In this exercise, the pressure is varied until the volume per atom of InSiPb (P6_3/mmc) equals 23.22 Å³ within 0.03 Å³. The values are calculated with PBEsol using the unnamed plane-wave code. The search is restricted to the settings at which runs can be performed, namely 0, 0.5, 1 and 1.5 GPa.

We begin at 0.5 GPa, which yields 23.61 Å³.

We know from physics that pressure lowers the volume per atom. With the present value too high, the appropriate next setting is 1.5 GPa, and the calculation there gives 23.22 Å³. The result is within the tolerance, so the target of 23.22 Å³ is met and no further runs are needed.